Which of the 13 films with (11-20) faces has an electron affinity of 2.957 eV, give or take 0.100 eV? I checked one candidate at a time with HSE06@PBE calculations in GPAW 26.7.0. All structures had been relaxed beforehand with PBE.

From calculations done before, the band gap of each candidate is as follows:

```json
[
  {"candidate": "ZnSiN2(11-20)", "crystal structure": "R3m", "film": "4.6 Å", "band gap (eV)": 2.290},
  {"candidate": "MgHgS2(11-20)", "crystal structure": "R3m", "film": "8.3 Å", "band gap (eV)": 2.580},
  {"candidate": "MgCdTe2(11-20)", "crystal structure": "R3m", "film": "9.3 Å", "band gap (eV)": 2.522},
  {"candidate": "NaInF4(11-20)", "crystal structure": "R-3m", "film": "3.9 Å", "band gap (eV)": 6.916},
  {"candidate": "AlGaO3(11-20)", "crystal structure": "R-3", "film": "4.9 Å", "band gap (eV)": 3.621},
  {"candidate": "AlGaIn2P4(11-20)", "crystal structure": "P3m1", "film": "10.1 Å", "band gap (eV)": 2.172},
  {"candidate": "HfAl2CdO6(11-20)", "crystal structure": "P-3m1", "film": "5.1 Å", "band gap (eV)": 3.985},
  {"candidate": "Cd3Te2Se(11-20)", "crystal structure": "P3m1", "film": "9.2 Å", "band gap (eV)": 1.944},
  {"candidate": "AlGaB2N4(11-20)", "crystal structure": "P3m1", "film": "5.8 Å", "band gap (eV)": 3.230},
  {"candidate": "CaHCl(11-20)", "crystal structure": "P6_3/mmc", "film": "7.7 Å", "band gap (eV)": 4.680},
  {"candidate": "Ba2SO(11-20)", "crystal structure": "P3m1", "film": "9.2 Å", "band gap (eV)": 3.076},
  {"candidate": "ZnBeTeS(11-20)", "crystal structure": "R3m", "film": "7.8 Å", "band gap (eV)": 2.765},
  {"candidate": "Al2InN3(11-20)", "crystal structure": "P3m1", "film": "4.9 Å", "band gap (eV)": 1.826}
]
```

The guide here was a trend from earlier results for films with (11-20) faces, in which a larger band gap mostly comes with a smaller electron affinity. First up was Al2InN3(11-20), with a result of 4.070 eV. To bring the value down, I chose AlGaB2N4(11-20), with a larger band gap of 3.230 eV, and it gave 2.720 eV. A straight line through the last two results puts the target at a band gap of about 2.984 eV. Of the candidates left, Ba2SO(11-20) comes nearest (3.076 eV), and it gave 1.570 eV. Against the rule of thumb, Ba2SO(11-20) took the result further from the target, which shows that the band gap isn't all that matters. To bring the value up, I chose Cd3Te2Se(11-20), with a smaller band gap of 1.944 eV, and it gave 3.954 eV. A linear estimate from the last two results gives a band gap of about 2.417 eV. The nearest candidate still left was MgCdTe2(11-20) (2.522 eV), which gave 3.506 eV. The value was above the target. Going to a larger band gap meant ZnBeTeS(11-20), at 2.765 eV, which gave 3.031 eV. This one fits, and the search ended after six runs.